The question is which of 9 crystals of space group P2/m comes within 0.010 states/eV per atom of a density of states near the Fermi level of 0.733 states/eV per atom. Calculations with LAK in VASP check one candidate at a time. Structure relaxation precedes these calculations and uses PBEsol. For every candidate, the mean atomic mass is known in advance:

```
candidate,mean atomic mass (u)
TiNb2MoN4,48
MnCoAs4,69
MnWB8,33
HfNb2MoN4,65
Fe4Ni5Pt,71
ZrNb2MoN4,54
HfTi2NbN4,53
TaNbW2,160
Ni3AuSn4,106
```

Earlier results for crystals of space group P2/m show a trend: the mean atomic masses and densities of states near the Fermi level mostly rise together. This trend steers the choice of the next candidate. For Fe4Ni5Pt, the first candidate, the calculation gives 0.547 states/eV per atom. That is too low, so the next candidate has a higher mean atomic mass: Ni3AuSn4, at 106 u. It gives 0.458 states/eV per atom. The result for Ni3AuSn4 breaks the expected trend and moves away from the target, so more than the mean atomic mass counts. Since the value is too low, we choose TaNbW2, whose mean atomic mass is higher at 160 u. Its result is 0.738 states/eV per atom. That is within the tolerance, so this crystal is the one sought. The search stops here.